This search concerns ScTaO4 (Cmmm): which strain along [010] under uniaxial stress brings its volume per atom to 11.64 Å³, within 0.02 Å³? Each run is a calculation with PBEsol in CP2K. Runs may be made at -2, -1, 0, +1 and +2 %. No other settings are possible.

Starting at 0 %, the result is 11.72 Å³. As stretching a crystal usually gives it more volume, and the present result is too high, the setting −2 % lies on the appropriate side. Its run gives 11.54 Å³. By a linear estimate from the last two runs, the target lies near −0.9 %. The closest available setting, −1 %, gives 11.63 Å³. This agrees with the target of 11.64 Å³ within the tolerance. The search stops.